Among 11 crystals with the Heusler structure, we want one with a minimum optical phonon frequency of 264.69 cm⁻¹, give or take 3.00 cm⁻¹. The calculations use PBEsol in VASP and treat one candidate per run. For each candidate, the bulk modulus is already available from earlier calculations. The values are as follows.

| candidate | bulk modulus (GPa) |
|---|---|
| CsK2P | 17.3 |
| LuInCu2 | 104.2 |
| MnGaNi2 | 181.4 |
| MnCo2Si | 245.3 |
| LiCu2Si | 118.0 |
| MgZnCu2 | 103.1 |
| Al2NiCu | 153.7 |
| LiZnCu2 | 96.6 |
| ScNi2Sn | 143.8 |
| TiInCu2 | 135.5 |
| VGaNi2 | 206.1 |

In earlier results for crystals with the Heusler structure, the minimum optical phonon frequency has mostly been higher where the bulk modulus is higher, so the bulk modulus serves as a guide for picking candidates.

For the first candidate, MgZnCu2, the calculation gives 125.77 cm⁻¹. Too low, so we choose a higher bulk modulus. The next candidate is MnCo2Si (245.3 GPa), which gives 264.63 cm⁻¹. That settles it after two runs: this crystal is the one we were looking for.